Target: mean nearest-neighbour distance of 2.431 Å for GaInP2 (P-4m2), within 0.002 Å. Setting to vary: biaxial strain in the (001) plane. Calculations with PBE in VASP. Settings are limited to -2, -1, 0, +1 and +2 %. Other values cannot be run.

First calculation at 0 % gives 2.449 Å. Value too high at this point. Stretching a crystal usually moves its atoms apart, so we try −2 % next. The run gives 2.430 Å. This meets the target of 2.431 Å. Done after two runs.